Goal: find the biaxial strain in the (001) plane at which the mean nearest-neighbour distance of SiSe2 (C2) reaches 2.2849 Å, within 0.0007 Å. Calculated with PBEsol in VASP 6.6.1. We can compute at -2, -1, 0, +1 and +2 % and at no other settings.

Run 1, at 0 %, gives 2.2930 Å. So far the value is too high. We know that stretching a crystal usually moves its atoms apart. That points to -1 %, which gives 2.2888 Å. A line through the last two points hits the target near -1.9 %. Closest option is -2 %. Got 2.2853 Å. This is within the tolerance of the target. The search ends.